The goal is an ionisation energy of 7.353 eV, within 0.090 eV, found among 16 films that contain indium. The ionisation energy of each candidate is calculated in turn with r2SCAN in the unnamed code. From earlier calculations, we already know the band gap of every candidate. The table lists them.

| candidate | crystal structure | film | band gap (eV) |
|---|---|---|---|
| GaInSbAs(11-20) | R3m | 4.4 Å | 1.6 |
| AlIn2SbP2(100) | Imm2 | 10.5 Å | 1.0 |
| AlGa2In2P5(010) | Cm | 6.0 Å | 0.8 |
| Sc4AlInN6(010) | C2/m | 14.0 Å | 0.9 |
| Al2In2S5O(100) | C2 | 18.1 Å | 1.3 |
| YGaIn2N4(010) | Cm | 7.1 Å | 1.2 |
| AlIn4Sb3As2(11-20) | R3m | 9.0 Å | 1.1 |
| AlInO3(10-10) | P6_3/mmc | 5.6 Å | 2.1 |
| GaIn4As5(100) | Imm2 | 8.6 Å | 1.2 |
| GaInSbN(11-20) | R3m | 7.7 Å | 0.2 |
| InAs(110) | zinc blende | 8.7 Å | 1.2 |
| TaInO4(010) | P2/c | 11.6 Å | 3.7 |
| Li2ScInO4(100) | I-4m2 | 4.2 Å | 3.0 |
| InSb(110) | zinc blende | 7.0 Å | 0.5 |
| In2O3(11-20) | R-3c | 8.3 Å | 1.1 |
| In2CO(11-20) | P3m1 | 3.7 Å | 0.5 |

Among films that contain indium, a larger band gap has mostly gone with a higher ionisation energy in earlier results. That guides the choice here. We start with YGaIn2N4(010) and get 4.603 eV. The last result sits below the target. Next comes TaInO4(010), with its larger band gap of 3.7 eV, and it gives 7.293 eV. This is the one. No further candidates are needed.